Which of 13 crystals of three elements has a band gap of 6.1 eV, within 0.2 eV? Candidates are calculated one by one with PBE0@PBE in GPAW 26.7.0. The crystal structures used here had been relaxed with PBE. Mean atomic mass, already available, per candidate:

| candidate | structure | mean atomic mass (u) |
|---|---|---|
| HfSnO4 | P2_1/m | 60 |
| KSn3P3 | Pnma | 70 |
| LiNbO3 | P4/mbm | 30 |
| MgCO3 | R-3c | 17 |
| AlHO2 | Pmn2_1 | 15 |
| MgZn6O7 | Cm | 38 |
| WTeO6 | I4/m | 51 |
| MgGeN2 | R-3m | 31 |
| Mg2ZnO3 | Immm | 27 |
| LiTaS3 | R3c | 57 |
| Si2CO6 | C2 | 18 |
| Al3GaO6 | Cm | 25 |
| SiSn3O8 | Immm | 43 |

Guide for the selection: in earlier results for crystals of three elements, mean atomic masses and band gaps mostly move in opposite directions. Si2CO6 is run first and gives 8.7 eV. Result too high. Next candidate MgZn6O7, mean atomic mass 38 u, higher than before. Result 3.3 eV. Straight-line estimate for mean atomic mass: 28 u. Of the remaining crystals, Mg2ZnO3 (27 u) comes closest. Result 5.2 eV. Linear estimate: mean atomic mass near 22 u. Al3GaO6, at 25 u, is nearest among those left and gives 6.2 eV. Match found after four runs: this is the crystal that was sought.